# Pressure as a means to set the lattice parameter c of SnPbO2 (Cmc2_1)

This section finds the pressure at which SnPbO2 (Cmc2_1) has a lattice parameter c of 11.860 Å, within 0.030 Å. The runs use rVV10 in the unnamed plane-wave code. The available runs are limited to 0, 1.5, 3 and 4.5 GPa.

A first run is made at 1.5 GPa. The result is 11.595 Å.

So far the value is too low. It is known that pressure usually shortens the lattice parameters. The search therefore moves to 0 GPa, which gives 11.853 Å. This is within the tolerance. The search ends here.